Goal for AlInP2 (P-4m2): find the biaxial strain in the (100) plane at which its longitudinal speed of sound reaches 5.691 km/s, within 0.008 km/s. We calculate this with PBEsol in Quantum ESPRESSO 7.5. The available settings are limited to 0, +0.8, +1.6 and +2.4 %, and the answer must be sought among these.

Run 1 at 0 % gives 5.847 km/s.

Since the first run already used an extreme setting and its value was too high, the search can only move one way. +1.6 % is next and gives 5.746 km/s.

From a straight line through the two latest results, the target should be near +2.47 %. At +2.4 %, the closest option, the result is 5.688 km/s.

Close enough to 5.691 km/s, so we're done.